This workflow searches for the biaxial strain in the (001) plane that brings the strain normal to the plane of CrCuF4 (Cmmm) to 2.23 % (tolerance 0.20 %). Each run is a CHGNet 0.3.0 calculation in the chgnet package. Calculations can be carried out only at -2.4, -1.2, +1.2 and +2.4 %, so any answer is restricted to these settings.

We start at +1.2 %, which gives -1.00 %.
Because a crystal that is stretched in a plane usually gets thinner across it and the current value is too low, the workflow selects -2.4 % as the next setting. It returns 2.12 %.
The result is close enough to 2.23 %, and the search stops here after two runs.